**Among crystals that contain fluorine: a crystal with a specified band gap**

One candidate at a time, the band gap of 9 crystals that contain fluorine is calculated with HSE06 in Quantum ESPRESSO 7.5 until one comes to 9.228 eV within 0.200 eV. The geometries used were relaxed with PBEsol in advance.

Each candidate's mean atomic mass is known in advance:

```
candidate,mean atomic mass (u)
LaSF (P4/nmm),63.32
CsMnF3 (cubic perovskite),48.97
LaOF (P4/nmm),57.97
Cs2NiF6 (Fm-3m),48.72
Cs2PtF6 (Fm-3m),63.88
CsMgF3 (cubic perovskite),42.84
CaMgF4 (P4/mmm),23.40
AlF3 (ReO3 type),20.99
Cs2PdF6 (Fm-3m),54.03
```

Earlier results suggest that, within crystals that contain fluorine, the band gap is mostly smaller where the mean atomic mass is higher. This informs the next choice.

A first calculation, for Cs2PdF6, gives 4.370 eV. Below target. Next is CaMgF4, whose mean atomic mass is lower, at 23.40 u. It returns 8.489 eV. Too low, so the search moves to a lower mean atomic mass and takes AlF3, with 20.99 u. The result is 9.940 eV. Search closed without a match. On the results so far and the rule guiding the search, the wanted crystal should have a mean atomic mass between 20.99 u and 23.40 u, but none of the untried candidates falls within that range. The nearest result was that of AlF3, at 9.940 eV.